We look for a formation energy of −2.7604 eV/atom, within 0.1000 eV/atom, among 14 crystals that contain calcium. Each candidate is calculated in turn with PBE in Quantum ESPRESSO 7.5.

The table below collects the volume per atom for every candidate, as found in earlier calculations.

| candidate | volume per atom (Å³) |
|---|---|
| Ca3VAs2C (P-6m2) | 22.512 |
| Ca4Nb2O9 (P-3m1) | 14.462 |
| CaLi3 (Cu3Au type) | 27.053 |
| Ba3CaF8 (Pm-3m) | 18.815 |
| CaHf2PbO6 (I-42m) | 13.697 |
| CaAl2Si2 (P-3m1) | 21.173 |
| CaHfO2F2 (R3m) | 12.555 |
| BaCa2Ti3O9 (Cmmm) | 12.160 |
| CaIn2SbP (P6_3mc) | 29.183 |
| CaZn3O4 (Amm2) | 14.143 |
| Ca6SnPbO2 (Fm-3m) | 22.907 |
| Ca2NbAlO6 (P4/mmm) | 11.834 |
| CaZrCo10 (P6/mmm) | 13.431 |
| CaZrTiPbO6 (F-43m) | 13.171 |

For crystals that contain calcium, earlier results suggest that volume per atom and formation energy rise together: a larger volume per atom usually means a higher formation energy. This is how the candidates are chosen.

Candidate 1 is CaZrCo10. The calculation gives 0.0046 eV/atom. Above the target. Next is Ca2NbAlO6, with a volume per atom of 11.834 Å³, which is smaller. The calculation gives −2.9143 eV/atom. A linear estimate through the last two points gives a volume per atom of about 11.918 Å³. The remaining crystal closest to that is BaCa2Ti3O9, at 12.160 Å³. It comes out at −3.0825 eV/atom. The calculation for BaCa2Ti3O9 moved away from the target. The volume per atom does not decide everything, and the search continues from here. Since the value lies below the target, we take CaZrTiPbO6, whose volume per atom is larger at 13.171 Å³. Its result is −2.7133 eV/atom. That matches the target −2.7604 eV/atom within the tolerance, and the search ends after four runs.